For ScAs (rock salt), the mean nearest-neighbour distance depends on share of As replaced by P. The aim is a value of 2.602 Å, within 0.004 Å. The calculations are done with LDA in CP2K 2026.2. The settings at which a calculation may be performed are restricted to 0, 25, 50, 75 and 100 %.

The first run is at 0 %. It gives 2.680 Å.
The first run used a setting at one end of the range. Its result was too high. Only settings on one side remain. The next run uses 50 %. It gives 2.642 Å.
The direction was right. The step was too short. So 100 % is next, and it gives 2.603 Å.
This result is within the tolerance. In total the search used three runs.